Runs with PBE in SIESTA are used to determine the pressure at which CaTi2PbO6 (P4/mmm) has a lattice parameter c of 7.839 Å, within 0.004 Å. Calculations are available only at 0, 1.5, 3 and 4.5 GPa.

Starting at 1.5 GPa, the result is 7.848 Å. At this stage the result is too high. It is known that pressure usually shortens the lattice parameters, so the search moved to 4.5 GPa, which gave 7.807 Å. The results at 1.5 GPa and 4.5 GPa bracket the target. A run at 3 GPa, which lies between them, gives 7.828 Å. No available setting reaches 7.839 Å within the tolerance. The adjacent settings 1.5 GPa and 3 GPa give results on either side of it. Setting 1.5 GPa is the closer, with 7.848 Å, and a linear estimate between the two gives about 2.2 GPa.